At which strain along [0001] under uniaxial stress would the volume per atom of Li2Si (R-3m) come to 16.69 Å³, within 0.02 Å³? We answered this with MACE-MPA-0 runs in MACE 0.3.16. The available runs covered -3, -2, -1 and 0 % and no other settings.

At 0 %, the first result was 17.04 Å³.

So far the value had been too high. As stretching a crystal usually gives it more volume, the search continued at -1 %, where the result was 16.92 Å³.

A linear estimate from the last two runs put the target near -2.9 %, so we ran at -3 %, the closest setting available. It gave 16.68 Å³.

The value was within the tolerance, which ended the search.